This section asks what strain along [100] under uniaxial stress brings the maximum zone-centre phonon frequency without LO shift of Al5As3P2 (I-4m2) to 436.73 cm⁻¹. A tolerance of 0.80 cm⁻¹ applies, and the calculations use PBEsol in VASP 6.6.1. No settings other than -2, -1, 0, +1 and +2 % can be run.

The search begins at 0 %, which yields 444.47 cm⁻¹. The target lies below this value. A second run at +1 % is needed to see which way the value moves. It returns 440.58 cm⁻¹. Fitting a straight line through the last two runs suggests about +2.0 %. At +2 %, the nearest available setting, the value is 436.76 cm⁻¹. With this value the target is reached within the tolerance. The search is complete.